The question is this. At what biaxial strain in the (0001) plane does the volume per atom of Bi2TeSe (P3m1) reach 30.90 Å³, within 0.03 Å³? We answer it with revPBE+D3(BJ) calculations in VASP. The available settings are 0, +0.75, +1.5 and +2.25 %. No others can be run.

Run one, at 0 %, returns 30.53 Å³. The current value is too low. It is known that stretching a crystal usually gives it more volume. This points towards +1.5 %, which gives 30.91 Å³. That lies within the tolerance. The search is complete after two runs. If the runs are interpolated, exactly 30.90 Å³ falls at about +1.461 %.